### Which uniaxial strain along x yields the wanted volume per atom in LiBr (rock salt)

At what uniaxial strain along x does the volume per atom of LiBr (rock salt) reach 20.54 Å³, within 0.10 Å³? Calculations with PBE in the unnamed code answer this. Runs are possible only at -2.85, 0, +3.82 and +3.96 %.

Start at 0 %. This gives 20.92 Å³. So far the result is too high. We know that stretching a crystal usually gives it more volume. That points to −2.85 %, which gives 20.33 Å³. Between −2.85 % and 0 % there is no further setting to try. Their results enclose 20.54 Å³ but lie outside the tolerance. −2.85 % comes closest, with 20.33 Å³. Interpolating gives roughly −1.84 %.